We look for the strain along [001] under uniaxial stress at which the volume per atom of Mn6ZnGeC2 (P4/mmm) reaches 10.370 Å³, within 0.005 Å³, and answer this with LDA calculations in the unnamed code. We restrict the search to 0, +0.5, +1 and +1.5 %, since the setup allows runs at these settings only.

Our first run uses 0 % and returns 10.305 Å³.

The current value is too low, and stretching a crystal usually gives it more volume. The next run therefore uses +1 % and returns 10.372 Å³.

This is within the tolerance, so the search ends.